**Finding a wanted c-axis lattice thermal conductivity at 300 K among crystals that contain antimony**

Which of 12 crystals that contain antimony has a c-axis lattice thermal conductivity at 300 K of 4 W/(m K), within 1 W/(m K)? The c-axis lattice thermal conductivity at 300 K is calculated one candidate at a time with PET-OMat-S in UPET 0.3.1.

The following table gives the transverse speed of sound of every candidate. The values come from earlier calculations.

| candidate | structure | transverse speed of sound (km/s) |
|---|---|---|
| GaAlSb2 | R3m | 2.490 |
| Al2SbP | P-4m2 | 3.211 |
| Ga4SbAs2P | R3m | 2.680 |
| Ga6SbP5 | P3m1 | 3.069 |
| Al2InSb2As | I-4m2 | 2.385 |
| GaB2SbAs2 | I-4m2 | 3.378 |
| CaMg2Sb2 | P-3m1 | 2.538 |
| Ga7Sb2As2P3 | R3m | 2.741 |
| Al5SbAs3P | R3m | 3.253 |
| Ga5SbAs3P | R3m | 2.732 |
| B5SbAs3P | R3m | 4.696 |
| InSb | wurtzite | 1.892 |

In earlier results for crystals that contain antimony, transverse speed of sound and c-axis lattice thermal conductivity at 300 K mostly rise together. We pick candidates with this in mind.

The first candidate is Ga5SbAs3P. Its c-axis lattice thermal conductivity at 300 K comes out at 10 W/(m K).

This is too high. A crystal with a lower transverse speed of sound is next: CaMg2Sb2, with 2.538 km/s. It gives 4 W/(m K).

That is within the tolerance, so this crystal is the one sought. The search took two runs.